Calculations with PBE, run in GPAW, are used here to find the strain along the line at right angles to a shortest lattice vector under uniaxial stress that brings the minimum direct gap of In4TeSeS2 (single layer) to 1.29 eV within 0.01 eV. Here the choice is restricted: a run can be set up at -2, -1, 0, +1 and +2 %, but nowhere else.

The first run, at +2 %, gives 1.23 eV. With the first run at a limit of the range and its value too low, the remaining candidates all lie on one side. Trying +1 % next gives 1.29 eV. Close enough: the search is complete.